**Search for a target band gap among crystals that contain palladium**

The aim is to find, among 11 crystals that contain palladium, one with a band gap of 1.082 eV to within 0.040 eV. Candidates are calculated one after another using rev-vdW-DF2 in CP2K. The following table lists the formation energy of each candidate, known from earlier calculations.

```
candidate       structure  formation energy (eV/atom)
K2PdCl4            P4/mmm                      −1.547
Cs2Pd3Se4            Fmmm                      −0.717
LiPd2Ge           Heusler                      −0.540
Ta2PdS6              C2/m                      −1.069
TiPdGe             P4/nmm                      −0.417
Rb2Pd3Te4            Fddd                      −0.609
CsRbPdBr5Cl          Imm2                      −1.319
Rb2Pd3S4             Fddd                      −0.813
Rb2Pd3Se4            Fddd                      −0.665
TiPdSi       half-Heusler                      −0.637
Cd3Pd2              P-3m1                      −0.270
```

Among crystals that contain palladium, a higher formation energy has mostly gone with a smaller band gap in earlier results. The choice of candidate follows this.

As a starting point, Rb2Pd3Se4 is calculated, giving a band gap of 0.776 eV.

The value is below the target. Moving to a lower formation energy, the search turns to Rb2Pd3S4 (−0.813 eV/atom), which gives 1.092 eV.

In total two runs were needed to find the crystal that was looked for.